Which of 12 crystals with the cubic perovskite structure attains a maximum zone-centre phonon frequency without LO shift of 682.3 cm⁻¹, within a tolerance of 20.0 cm⁻¹? Candidates are calculated in turn, at the PBEsol level in VASP.

The table below lists the bulk modulus of each candidate, taken from calculations carried out previously.

```
candidate	bulk modulus (GPa)
RbCdF3	65
BaPbO3	112
KMgH3	37
LaAuO3	170
KCdF3	63
NbPbO3	196
NaCdF3	64
LiCdF3	64
CsSrBr3	19
CsPbCl3	25
LaNbO3	204
NbSnO3	197
```

For crystals with the cubic perovskite structure, previous results indicate that the maximum zone-centre phonon frequency without LO shift tends to be higher when the bulk modulus is higher. This tendency informs which candidate is tried. For NaCdF3, the first crystal calculated, the maximum zone-centre phonon frequency without LO shift is 461.7 cm⁻¹. The value lies below the target, and BaPbO3, whose bulk modulus of 112 GPa is higher, is tried next. The result is 561.1 cm⁻¹. The two most recent results, taken as lying on a straight line, indicate a bulk modulus of approximately 171 GPa. LaAuO3, with 170 GPa, is closest to this and yields 695.7 cm⁻¹. The result agrees with the target of 682.3 cm⁻¹ to within the tolerance, so this crystal is the one required.